We have been determining, by calculation with PBEsol in the unnamed plane-wave code, which share of In replaced by Y gives In2O3 (R-3c) a lattice parameter c of 14.820 Å to within 0.030 Å. The set of settings we were able to run comprises 0, 25, 50, 75 and 100 % and nothing else.

The search opened with a run at 100 %, which gave 14.946 Å. After the first run, made at an extreme of the range, came out too high, the direction of the search was fixed, and the following run at 75 % produced 14.890 Å. Following a straight line through the previous two results, we expected to meet the target at about 44 %. The closest available setting, 50 %, gave 14.744 Å. With the neighbouring settings 50 % and 75 % bracketing the target of 14.820 Å but neither result within the tolerance, the search concluded without success. Of the two, 75 % came nearest, at 14.890 Å. Linear interpolation between them gives an estimate of about 63 %.